## Tuning the minimum optical phonon frequency of ScNi (CsCl type) through the biaxial strain in the (001) plane

The minimum optical phonon frequency of ScNi (CsCl type) should come to 208.1 cm⁻¹, within 1.0 cm⁻¹. Runs with PBEsol in VASP 6.6.1 search for the biaxial strain in the (001) plane that gives it. Calculations can be done at -3, -1.5, +1.5 and +3 % and at no other settings.

The search starts at -1.5 %, which gives 204.6 cm⁻¹.
This is below the target. With a single run the direction is unclear, so -3 % is tried next: 210.8 cm⁻¹.
The results for -3 % and -1.5 % lie on either side of the target 208.1 cm⁻¹, but neither is within tolerance. The closest is -3 % at 210.8 cm⁻¹. A straight line between the two results reaches the target at about -2.3 %.